Our task is to find the biaxial strain in the (001) plane for which the minimum optical phonon frequency of BeO (P4_2/mnm) comes to 162.0 cm⁻¹, allowing a deviation of 1.0 cm⁻¹. The calculations are done with PET-OMAD-S+D3(BJ) in UPET 0.3.1. Runs were not possible at arbitrary settings. We could use -1, -0.5, 0, +0.5 and +1 % and no others.

At 0 %, the starting point, the calculation yields 151.6 cm⁻¹.
This is too low, and a single run does not tell us which way to go. So we make a second run, at +0.5 %, which gives 157.8 cm⁻¹.
From a linear estimate based on the last two runs, about +0.84 % should reach the target. The closest setting available is +1 %, giving 162.7 cm⁻¹.
This result meets the target within the tolerance, so we stopped the search at this point.